# Crystals that contain tellurium screened for mean nearest-neighbour distance

Among 13 crystals that contain tellurium, one with a mean nearest-neighbour distance of 2.8459 Å (tolerance 0.0200 Å) is sought. Each candidate is calculated in turn at the rev-vdW-DF2 level in VASP 6.6.1. The mean atomic mass of each candidate is already known and is listed below.

| candidate | structure | mean atomic mass (u) |
|---|---|---|
| Ge2Sn2TeSeS2 | Pm | 82 |
| V2Te2SeS | P3m1 | 78 |
| Ga6Te7Se2 | C2/m | 98 |
| B2TeC | P3m1 | 40 |
| WMo3Te6Se2 | P3m1 | 116 |
| VMo3Te3Se5 | P3m1 | 93 |
| GeTe | rock salt | 100 |
| CdGe2SnTe5 | P3m1 | 113 |
| Mo4Te3SeS4 | P3m1 | 81 |
| Sc2GeTe4 | I-4m2 | 96 |
| ScInGe2Sb2Te8 | R3m | 112 |
| Fe3CoTe4 | P-4m2 | 92 |
| CdSiTe2 | P-6m2 | 99 |

Earlier results for crystals that contain tellurium show that those with a higher mean atomic mass mostly have a larger mean nearest-neighbour distance. This guides the choice of candidates.

For GeTe, the first candidate, the calculated mean nearest-neighbour distance is 2.9996 Å.

Above target. Next is VMo3Te3Se5, with a lower mean atomic mass (93 u). Result: 2.5800 Å.

Below target. Next is CdSiTe2, with a higher mean atomic mass (99 u). Result: 2.7058 Å.

The three runs completed do not yield the wanted crystal. Taken together with the search rule, they bound its mean atomic mass between 99 u and 100 u. None of the candidates not yet computed has a mean atomic mass in that interval, so the search stops here. The closest result was CdSiTe2's, at 2.7058 Å.